### Data for films that contain iron: locating a given maximum atomic spin moment

The aim is to find which of 8 films that contain iron has a maximum atomic spin moment of 1.81 μB, to within 0.06 μB. The maximum atomic spin moment is calculated with LDA in VASP, one candidate at a time. Before these calculations, the crystal structures were relaxed with PBEsol.

Previous calculations give the density of states near the Fermi level for each of the candidates. These values are set out in the table that follows.

| candidate | crystal structure | film | DOS within 0.2 eV of the Fermi level (states/eV per atom) |
|---|---|---|---|
| FeRu2Pb(110) | Heusler | 11.0 Å | 1.190 |
| FeNiB(010) | Ima2 | 10.0 Å | 0.908 |
| Fe2Co(010) | – | 8 Å, Fe at the surface | 1.130 |
| Fe2B(101) | I4/mcm | 8.0 Å | 0.938 |
| FeGe(10-10) | P6/mmm | 15.6 Å | 1.010 |
| FeNi(110) | P4/mmm | 10.5 Å | 1.010 |
| Fe3Pt(111) | Cu3Au type | 8.5 Å | 1.350 |
| FeNi3Si4(001) | – | 9 Å, Fe at the surface | 0.545 |

For films that contain iron, previous results indicate that the density of states near the Fermi level and the maximum atomic spin moment tend to rise together, a higher density of states near the Fermi level mostly accompanying a larger maximum atomic spin moment. The next candidate is chosen with this in mind.

The first calculation, for FeNi(110), yields 2.82 μB. This is too high, so the next candidate has a lower density of states near the Fermi level: FeNiB(010), with 0.908 states/eV per atom. It gives 2.47 μB. The result is above the target, which points to a crystal with a lower density of states near the Fermi level. FeNi3Si4(001), whose density of states near the Fermi level is 0.545 states/eV per atom, gives 0.38 μB. The search ends here without a result. By the rule applied and the data gathered, the density of states near the Fermi level of the wanted crystal ought to lie between 0.545 states/eV per atom and 0.908 states/eV per atom. No remaining candidate has a value in this window. The closest approach was 2.47 μB, for FeNiB(010).